The question is at which biaxial strain in the (0001) plane the minimum direct gap of MgGeN2 (R-3m) reaches 4.37 eV, within 0.03 eV. It is answered by HSE06@PBE calculations in GPAW. The crystal structures had been relaxed with PBEsol before these calculations. No settings other than -2, -1, 0, +1 and +2 % are accessible for the runs.

The search is started at 0 %, where 4.11 eV results. The value is too low. Since the direction is not yet known, +1 % is tried next, and 3.97 eV is obtained. A straight line through the last two runs reaches the target at about -1.9 %. The nearest available setting, -2 %, gives 4.38 eV. With this, the target of 4.37 eV is met within the tolerance, and the search is ended.